Finding the biaxial strain in the (11-20) plane at which GeSn4Te4S (R3m) reaches a target density

Calculations with PBE in VASP are used to find the biaxial strain in the (11-20) plane that brings the density of GeSn4Te4S (R3m) to 5.75 g/cm³, within 0.01 g/cm³. Calculations can be done at 0, +1, +2 and +3 % and at no other setting.

The first value, obtained at 0 %, is 5.92 g/cm³. It is known that stretching a crystal usually lowers its density. With the current value too high, the search continues at +1 %, which yields 5.83 g/cm³. The last two runs, joined by a straight line, point to about +1.9 %. At +2 %, the nearest setting available, the result is 5.75 g/cm³. This is within the tolerance, and the search ends.